## Finding the pressure that gives GaBSbP (P3m1) its wanted density

For GaBSbP (P3m1), we search for the pressure that brings the density to 5.196 g/cm³, within 0.010 g/cm³. Each run uses r2SCAN in VASP. Only the settings 0, 1.5, 3 and 6 GPa are available for a run, and the search stays within them.

We start at 6 GPa and obtain 5.333 g/cm³. At this point the value is too high. The next run uses 3 GPa, because pressure raises the density, and it gives 5.191 g/cm³. The search ends here, since the result matches 5.196 g/cm³ within the tolerance.